**Finding the strain along [001] under uniaxial stress that gives TiAl2 (Cmmm) the wanted volume per atom**

Goal: the strain along [001] under uniaxial stress that brings the volume per atom of TiAl2 (Cmmm) to 16.07 Å³, within 0.01 Å³. Each run is a calculation with PBE in VASP. The setup allows runs at 0, +0.75, +1.5 and +2.25 %, with no settings in between or beyond these.

The first run, at 0 %, gives 15.95 Å³. So far the result is too low. It is known that stretching a crystal usually gives it more volume. That points to +0.75 % as the next setting, and it gives 16.01 Å³. From the last two runs, a linear estimate gives +1.50 %. The closest setting available is +1.5 %, and it gives 16.07 Å³. This meets the target of 16.07 Å³ within the tolerance, which ends the search.